Calculations with PBE0@PBE in GPAW 26.7.0 are used to find the strain along [0001] under uniaxial stress that brings the minimum direct gap of Si3N4 (P6_3/m) to 6.61 eV within 0.01 eV. The crystal structures used here had previously been relaxed with PBE. Calculations are available only at the following settings: -0.5, 0, +0.5 and +1 %.

A first calculation at −0.5 % yields 6.75 eV. With the first run at the limit of the range giving too high a value, the remaining settings all lie on one side of it. Of these, 0 % is taken next. The result is 6.67 eV. From a straight line through the previous two points, the target should be reached at roughly +0.37 %. The next run, at +0.5 %, gives 6.60 eV. This satisfies the tolerance, and the search is concluded.